### Which thickness of a film with (010) faces gives Al2AsP (Cm) the required mean nearest-neighbour distance

The task is to find the thickness of a film with (010) faces at which the mean nearest-neighbour distance of Al2AsP (Cm) reaches 2.363 Å, within 0.001 Å. SevenNet-0 calculations in SevenNet provide the answer. The available runs cover 4, 6, 7.9 and 9.9 Å and no settings in between.

A first calculation at 6 Å returns 2.361 Å. With the value too low and only one run done, we test 7.9 Å to find the direction. It returns 2.364 Å. This is close enough to 2.363 Å to meet the tolerance, so no further runs follow.